At which strain along [0001] under uniaxial stress the density of Mg2ZnO3 (P-3m1) reaches 4.702 g/cm³, within 0.005 g/cm³, is determined below by a series of r2SCAN calculations in the unnamed plane-wave code. The available runs are restricted to the settings -1.6, -0.8, 0, +0.8 and +1.6 %.

At 0 %, the first run yields 4.751 g/cm³.

The last value was too high. Because stretching a crystal usually lowers its density, the search continued at +1.6 %, where the value is 4.705 g/cm³. The result agrees with the target of 4.702 g/cm³ within the tolerance, so no further run is needed.